We sought which of 11 films that contain iridium has a density of states near the Fermi level of 1.411 states/eV per atom, within 0.050 states/eV per atom, calculating the density of states near the Fermi level one candidate at a time with PBE in GPAW 26.7.0.

For each candidate, the table below gives the mean nearest-neighbour distance obtained in earlier calculations.

```
candidate        crystal structure    film  mean nearest-neighbour distance (Å)
Co2Ir(001)                    C2/c   6.3 Å                                 2.52
IrTe2(10-10)             CdI2 type   3.4 Å                                 2.59
NiIrRu2Ge2(001)              P-4m2  12.5 Å                                 2.52
TiIrSi2(010)                Pmc2_1   4.7 Å                                 2.44
CoIrSiGe(100)                 P2_1   9.3 Å                                 2.34
Co4Ir(001)                    C2/m  10.7 Å                                 2.47
IrW(001)                      Pmma   9.7 Å                                 2.71
Ir2B3(100)                    C2/m  15.7 Å                                 1.98
PtIrGe2(010)                Pmc2_1  18.8 Å                                 2.47
IrRu(11-20)                WC type   5.5 Å                                 2.57
PdIr(110)                   P4/mmm   9.7 Å                                 2.68
```

Earlier results for films that contain iridium show that those with a larger mean nearest-neighbour distance mostly have a higher density of states near the Fermi level. This guides the choice among the candidates.

Calculated first, NiIrRu2Ge2(001) has a density of states near the Fermi level of 1.487 states/eV per atom. Being too high, this led us to a candidate with a smaller mean nearest-neighbour distance, namely Co4Ir(001) (2.47 Å), for which the calculation gives 1.363 states/eV per atom. With this result, the search has found the crystal it was looking for, after two runs.